Among 10 crystals that contain cerium, one with a volume per atom of 13.40 Å³, within 0.50 Å³, is to be found. Candidates are calculated one by one with SevenNet-0 in SevenNet 0.13.0.

We already know the mean atomic mass of all candidates:

| candidate | structure | mean atomic mass (u) |
|---|---|---|
| Ce2Ni5Cu5 | Amm2 | 74 |
| CeB6 | Pm-3m | 29 |
| Rb3CeF6 | Fm-3m | 51 |
| CeB2C2 | P4/mbm | 37 |
| CeNiSi2 | Cmcm | 64 |
| CeSeO | half-Heusler | 78 |
| Ce2NbVO8 | I-4 | 46 |
| LaCeCd3Pb3 | P-4m2 | 155 |
| CeAl2Ga2 | I4/mmm | 67 |
| SrCeO3 | P3m1 | 55 |

We can be guided by a trend seen before in crystals that contain cerium: those with a higher mean atomic mass mostly have a larger volume per atom.

Starting with Rb3CeF6, we find a volume per atom of 24.45 Å³. This is too high, so we turn to a crystal with a lower mean atomic mass: CeB6, with 29 u. It gives 9.98 Å³. Drawing a straight line through the last two points, we expect the target near a mean atomic mass of 34 u. The closest remaining candidate is CeB2C2, at 37 u, which yields 10.81 Å³. Since the value is too low, we look for a higher mean atomic mass. Ce2NbVO8, at 46 u, gives 13.16 Å³. We can stop here, since Ce2NbVO8 gives 13.16 Å³, close enough to the target of 13.40 Å³.